Goal: find among 11 crystals that contain iodine a crystal whose elastic constant C12 is 42 GPa, within 1 GPa. Each candidate was calculated separately with PBE+D3(BJ) in Quantum ESPRESSO.

The volume per atom of each candidate was already known from earlier calculations and is listed below.

```
candidate,structure,volume per atom (Å³)
SnPbI6,R3,40.76
In2SbI,P6_3mc,40.11
Sb2Te2ICl,P3m1,32.79
Pb2I3Br,P3m1,40.19
Cd2I3Cl,R-3m,33.67
Sn2I3Br,P3m1,38.52
InSbI3Cl3,P3,34.35
BiSbI3Cl3,P3,36.01
MgI2,CdI2 type,33.51
Mg2IBr3,P3m1,28.19
BiIO,P4/nmm,24.41
```

We used a trend from earlier results for crystals that contain iodine: those with a larger volume per atom mostly have a lower elastic constant C12.

We started with Cd2I3Cl, which gave 16 GPa.

The value was below the target. We moved to a smaller volume per atom and took Mg2IBr3 (28.19 Å³), which gave 16 GPa.

Since the result was too low, we chose BiIO, with a smaller volume per atom (24.41 Å³). Its result was 42 GPa.

The result was within the tolerance, and the search ended with this crystal.